Goal: a mean nearest-neighbour distance of 2.409 Å for WMoS4 (single layer), within 0.003 Å, by choosing the biaxial strain in its plane. Method: Stillinger-Weber, run in LAMMPS 22 Jul 2025. Only the settings -2, -1, 0, +1 and +2 % are open to us.

At -1 %, the first run yields 2.371 Å.

So far the value is too low. We know that stretching a crystal usually moves its atoms apart. The search therefore moves to 0 %. The result is 2.384 Å.

A linear estimate from the last two runs points to about +1.9 %. The closest setting we can use is +2 %. The result there is 2.409 Å.

The result is close enough to 2.409 Å. The search is complete after three runs.